Here I try to find, out of 11 crystals that contain gallium, one whose volume per atom is 23.9 Å³ within 0.6 Å³. Each candidate is calculated separately with r2SCAN in VASP.

The mean atomic mass of each candidate is already known and is listed below.

| candidate | mean atomic mass (u) |
|---|---|
| Al3Ga4As7 (Cm) | 63 |
| GaIn2S3 (Immm) | 66 |
| ZnGa2Se4 (I-4) | 74 |
| Al3GaSb3P (R3m) | 68 |
| GaCuHg2Se3S (P1) | 100 |
| AlGaTl4Sb6 (Pm) | 137 |
| GaSb (wurtzite) | 96 |
| Ga4As3F3 (Cm) | 56 |
| AlGaAsP (R3m) | 51 |
| Li2GaPt (F-43m) | 70 |
| Ga2Au2C3 (R3m) | 81 |

I chose candidates with this in mind: among crystals that contain gallium, earlier results show that the volume per atom is mostly larger where the mean atomic mass is higher. GaCuHg2Se3S comes first, and its volume per atom is 24.6 Å³. To bring the value down, I pick GaSb, with a lower mean atomic mass (96 u), and get 28.8 Å³. Contrary to the rule of thumb, GaSb took the value further from the target. The mean atomic mass clearly does not decide everything, and I go on. Since the value is above the target, I choose ZnGa2Se4, whose mean atomic mass is lower at 74 u. Its result is 24.2 Å³. This is the crystal I was looking for.